## Finding a crystal with a chosen elastic constant C11 among crystals that contain carbon

The target is an elastic constant C11 of 496 GPa, within 20 GPa, among 11 crystals that contain carbon. Calculations with MACE-MPA-0 in MACE were done for one candidate at a time. The formation energy of each candidate is already known from earlier calculations and is listed in the table below.

| candidate | formation energy (eV/atom) |
|---|---|
| Nb2CrCN2 (P-3m1) | −0.681 |
| W4C3 (R-3m) | 0.146 |
| Nb3Ga2Fe3C2 (P-4m2) | −0.138 |
| GePb2C (P-4m2) | 0.888 |
| SiSnC4 (P3m1) | 0.835 |
| Ge3Sn2C (P3m1) | 0.377 |
| Zr3TaC4 (P-6m2) | −0.564 |
| TiTa2VC2 (P3m1) | −0.590 |
| Ti2RuC (P6_3/mmc) | −0.611 |
| Ti4C3N (Pm-3m) | −1.108 |
| Hf2RuC (P6_3/mmc) | −0.637 |

The choice of candidates was guided by earlier results for crystals that contain carbon, in which a higher formation energy is mostly accompanied by a lower elastic constant C11. The search started with Ti4C3N, giving an elastic constant C11 of 611 GPa. Since the result is too high, I moved to Hf2RuC, whose formation energy is higher at −0.637 eV/atom, and this gives 271 GPa. The result falls short of the target, so Nb2CrCN2 was chosen for its lower formation energy (−0.681 eV/atom). It gives 419 GPa. The search therefore ended without a match. On the basis of the results so far and the rule guiding the search, the crystal being sought should have a formation energy between −1.108 eV/atom and −0.681 eV/atom, yet none of the untried candidates falls within that range. The closest result was that of Nb2CrCN2, at 419 GPa.